The aim was a lattice parameter a of 10.55 Å for La2Ti2O7 (Fd-3m), within 0.02 Å, by adjusting the share of Ti replaced by Hf. All runs were MACE-MPA-0 calculations in MACE 0.3.16. The calculations can only be run at 0, 25, 50, 75 and 100 %.

To begin with I did a run at 50 % and got 10.64 Å. Too high, then, though from one point there's no telling which way to go. I therefore did a second run at 0 %, which came out at 10.48 Å. A linear estimate from the last two points puts the target at roughly 22 %, so the next run was at 25 %, the closest available setting, giving 10.56 Å. That falls within the tolerance, so no further runs were needed.